LiCd2Ge (F-43m): finding the pressure that gives the wanted volume per atom

We look for the pressure at which the volume per atom of LiCd2Ge (F-43m) reaches 18.929 Å³, within 0.080 Å³, and answer this with PBE calculations in GPAW. We restrict the search to 0, 1.5, 3 and 4.5 GPa, since the setup allows runs at these settings only.

We begin with a run at 0 GPa, which gives 20.016 Å³. The current value is too high, and pressure lowers the volume per atom. The next run therefore uses 3 GPa and returns 18.941 Å³. The value is close enough to 18.929 Å³, so no further runs follow.